For 11 films that contain selenium, the ionisation energy is computed candidate by candidate with PBEsol in CP2K until one reaches 5.89 eV within 0.06 eV. Crystal structures were relaxed beforehand with r2SCAN.

Earlier calculations give the band gap of each candidate:

| candidate | crystal structure | film | band gap (eV) |
|---|---|---|---|
| SnPb2Se3(11-20) | P-3m1 | 4.3 Å | 1.233 |
| LuAgSe2(001) | P2_12_12_1 | 20.1 Å | 1.214 |
| Zn3SeS2(11-20) | P3m1 | 3.9 Å | 2.714 |
| LaCuSeO(100) | P4/nmm | 8.0 Å | 1.420 |
| Cd2SeS(11-20) | R-3m | 3.9 Å | 1.031 |
| SnPbTeSe(11-20) | R3m | 4.4 Å | 1.075 |
| Pb6Te5Se(10-10) | P-3m1 | 7.8 Å | 0.575 |
| Al2Se3(010) | Cc | 10.0 Å | 1.729 |
| Zn3TeSeS(100) | Imm2 | 8.1 Å | 1.444 |
| Zn4SeS3(11-20) | P3m1 | 5.7 Å | 2.581 |
| ZnSe(10-10) | P6_3mc | 3.5 Å | 2.076 |

Candidates are ordered using a trend found earlier for films that contain selenium, in which a larger band gap mostly goes with a higher ionisation energy.

The first candidate, SnPbTeSe(11-20), gives an ionisation energy of 4.65 eV.

The result is too low. Next is a crystal with a larger band gap: ZnSe(10-10), with 2.076 eV. It gives 5.88 eV.

This crystal is therefore identified as the one sought, and no further candidates are examined.